Calculations with LDA in CP2K are used to identify which of 10 films that contain gallium has an ionisation energy of 5.24 eV, to within 0.03 eV. They are done one candidate at a time. Structural relaxation was carried out beforehand, with PBE.

The band gap of each candidate is known from earlier calculations and is listed in the following table.

<table>
<tr><th>candidate</th><th>crystal structure</th><th>film</th><th>band gap (eV)</th></tr>
<tr><td>ScGaN2(010)</td><td>Pmmn</td><td>9.0 Å</td><td>1.489</td></tr>
<tr><td>Al2Ga3Sb5(11-20)</td><td>R3m</td><td>4.4 Å</td><td>1.103</td></tr>
<tr><td>Ga3As2P(010)</td><td>Imm2</td><td>18.0 Å</td><td>0.794</td></tr>
<tr><td>AlGaInBSb4(010)</td><td>Cm</td><td>10.7 Å</td><td>0.610</td></tr>
<tr><td>Al2Ga2SbAs3(11-20)</td><td>R3m</td><td>4.2 Å</td><td>1.624</td></tr>
<tr><td>GaAs(110)</td><td>zinc blende</td><td>10.2 Å</td><td>0.745</td></tr>
<tr><td>GaCuSeS(010)</td><td>Cc</td><td>11.7 Å</td><td>0.885</td></tr>
<tr><td>Al2Ga3Sb3As2(11-20)</td><td>R3m</td><td>8.5 Å</td><td>0.828</td></tr>
<tr><td>Al2GaAs2N(100)</td><td>Imm2</td><td>3.8 Å</td><td>2.132</td></tr>
<tr><td>AlGa2Sb2As(010)</td><td>–</td><td>9 Å, As at the surface</td><td>0.725</td></tr>
</table>

The choice is guided by earlier results for films that contain gallium, which show that those with a larger band gap mostly have a higher ionisation energy.

1. For AlGaInBSb4(010), taken first, the result is 4.89 eV.
2. The result falls short of the target. The next candidate therefore has a larger band gap: GaCuSeS(010) (0.885 eV), which gives 5.34 eV.
3. From the last two results, a linear estimate places the target near a band gap of 0.824 eV. Al2Ga3Sb3As2(11-20), with 0.828 eV, is the nearest candidate left and gives 4.94 eV.

After three runs, the search ends without a match. The results so far, together with the rule that guided the search, place the wanted crystal at a band gap between 0.828 eV and 0.885 eV, yet none of the remaining candidates falls within that interval. The closest result was obtained for GaCuSeS(010), at 5.34 eV.